At which biaxial strain in the (001) plane does the in-plane stress of Nb3Mo2CN4 (Amm2) reach 9.97 GPa, within 1.00 GPa? Calculations with PBE in Quantum ESPRESSO answer this. We can run at -1.5, -0.75, +0.75 and +1.5 %. No other settings are possible.

The search begins with a run at -0.75 %, which gives -5.85 GPa.

The current value is too low. The next setting follows from physics, because more stretching needs more tensile stress. We choose +1.5 %. It yields 10.62 GPa.

This falls within the tolerance of the target value, 9.97 GPa. The search ends after two runs.

Between the runs, the interpolated setting for exactly 9.97 GPa is about +1.411 %.